This search looks for the biaxial strain in the (0001) plane at which the strain normal to the plane of Co2RhRu (P3m1) comes to -0.83 %, within 0.10 %, using PET-OMat-S in UPET 0.3.1. Our setup supports runs at -1.5, -0.75, +0.75 and +1.5 % only.

The first run, at +1.5 %, gives -1.01 %. The value so far is too low. Since a crystal that is stretched in a plane usually gets thinner across it, the search moves to -0.75 %, which gives 0.48 %. The next run goes to +0.75 %, inside the interval from -0.75 % to +1.5 % that contains the target. It returns -0.50 %. The target of -0.83 % lies between the results for +0.75 % and +1.5 %, which are neighbouring settings, but neither result falls within the tolerance. The closest is +1.5 %, with -1.01 %. A straight line between the two results reaches the target at about +1.24 %.